For AlCdAgTe3 (Cm), I want the biaxial strain in the (001) plane that puts the density at 5.381 g/cm³, within 0.005 g/cm³. The runs use PET-MAD-S 1.6 in UPET 0.3.1. I could only run the calculations at -0.8, 0, +0.8 and +1.6 %.

Starting at 0 %, I get 5.418 g/cm³. So far the result is too high, and stretching a crystal usually lowers its density. I therefore tried +0.8 % next and got 5.381 g/cm³. This falls within the tolerance, so I ended the search.